Screening crystals of the CdI2 type that contain tungsten by density of states near the Fermi level

Calculations with PBE in VASP 6.6.1 search 8 crystals of the CdI2 type that contain tungsten for a density of states near the Fermi level of 0.436 states/eV per atom, within 0.020 states/eV per atom, one candidate at a time. Each candidate's mean atomic mass is known in advance, as the following table shows.

```
candidate  mean atomic mass (u)
W2Mo                     154.54
Co2W                     100.57
Ta2W                     181.91
Nb2W                     123.22
WMo2                     125.25
TiW2                     138.52
NbW2                     153.53
TaW2                     182.88
```

The search draws on a trend among crystals of the CdI2 type that contain tungsten: in earlier results, those with a higher mean atomic mass mostly show a lower density of states near the Fermi level. The search starts with Co2W, whose density of states near the Fermi level comes out at 1.346 states/eV per atom. To bring the result down, the next candidate is Ta2W, whose mean atomic mass of 181.91 u is higher. It gives 0.983 states/eV per atom. Too high, so we pick a crystal with a higher mean atomic mass. The choice is TaW2, at 182.88 u, which gives 0.450 states/eV per atom. This matches the target of 0.436 states/eV per atom, and the search stops after three runs.